Using VASP 6.6.1 with r2SCAN+rVV10, candidates from 13 crystals that contain molybdenum are calculated one by one until the effective hole mass matches 0.730 mₑ within 0.010 mₑ. Structures were not relaxed with the method used here but earlier, with PBE+D3(BJ). From earlier calculations, the band gap is already known for each candidate:

| candidate | band gap (eV) |
|---|---|
| W2MoSe2S4 (Cm) | 0.894 |
| W3MoTe3Se4S (Pm) | 0.748 |
| WMoTe2Se2 (P3m1) | 0.701 |
| Mo2Se3S (Cm) | 0.813 |
| W3MoTe4Se4 (Pm) | 0.844 |
| WMoO4 (Cm) | 0.902 |
| Mo2Se3S (P3m1) | 0.758 |
| Mo2Se3S (P-3m1) | 0.515 |
| MoTeSe (R3m) | 0.648 |
| Mo2SeS3 (Pmm2) | 0.828 |
| WMo3S8 (P-6m2) | 0.862 |
| MoSeS (P6_3mc) | 0.767 |
| WMoSe4 (Pmma) | 0.856 |

Among crystals that contain molybdenum, earlier results show that a larger band gap mostly goes with a smaller effective hole mass. We use this to choose the next candidate. The search begins with Mo2Se3S (P3m1), whose effective hole mass is 0.832 mₑ. Since the result is too high, we pick a crystal with a larger band gap, namely Mo2SeS3 (0.828 eV), and get 0.731 mₑ. Since the result lies within the tolerance, the search is over and this crystal is the one sought.